# Search among crystals of four elements for a crystal with a prescribed formation energy

We sought which of 9 crystals of four elements has a formation energy of −2.560 eV/atom, within 0.050 eV/atom, calculating the formation energy one candidate at a time with PBE+U in VASP 6.6.1.

For every candidate, the mean atomic mass was available beforehand and is given below.

| candidate | structure | mean atomic mass (u) |
|---|---|---|
| KTi2FeF11 | C2/m | 26.64 |
| Ba2Mn5Ge3O18 | P-6 | 37.69 |
| Fe3PbSeO8 | Fdd2 | 44.75 |
| MnFe2Cu6F18 | P321 | 32.96 |
| NaFe3Ir4O12 | Immm | 57.57 |
| ZrMnPb2O6 | P4mm | 65.66 |
| Rb3Ta3Co2O12 | P-62m | 55.46 |
| EuAl4Ga4Fe4 | I4/mmm | 58.63 |
| VAgSi2O6 | C2/c | 31.10 |

The choice among the candidates is guided by earlier results for crystals of four elements, in which a higher mean atomic mass mostly came with a higher formation energy.

For the first candidate, Ba2Mn5Ge3O18, the calculation gives −2.064 eV/atom. The value lies above the target, and the next candidate, VAgSi2O6, has a lower mean atomic mass of 31.10 u. It yields −2.596 eV/atom. This crystal is therefore the one that was looked for, and the search ends after two runs.